**Which pressure gives MoS2 (R3m) the lattice parameter c we want?**

Calculations with MACE-MPA-0+D3(BJ), run in MACE, are used here to find the pressure that brings the lattice parameter c of MoS2 (R3m) to 17.554 Å within 0.020 Å. The calculations can only be run at a fixed set of settings: 0, 0.5, 1 and 2 GPa.

Starting at 0 GPa, the calculation gives 17.982 Å. It is well established that pressure usually shortens the lattice parameters. Given that the current value is too high, 1 GPa is the natural next choice, and it yields 17.759 Å.

Going by a straight line through the last two runs, the target should be near 1.92 GPa. The nearest setting, 2 GPa, produces 17.568 Å. That is within the tolerance, so the search ends after three runs.